The aim is to find the pressure at which TiO2 (I4_1/amd) attains a birefringence of -0.115 (tolerance 0.001). Calculations with PBE in VASP 6.6.1 are used to answer this. Calculations are available only at the following settings: 0, 4, 8 and 12 GPa.

At 0 GPa, the initial calculation yields -0.107.

An extreme setting was used for the first run, and the resulting value exceeded the target. The remaining settings all lie on one side of it. Of these, 4 GPa came next and gave -0.115. The value is sufficiently close to the target of -0.115, and the search is complete after two runs.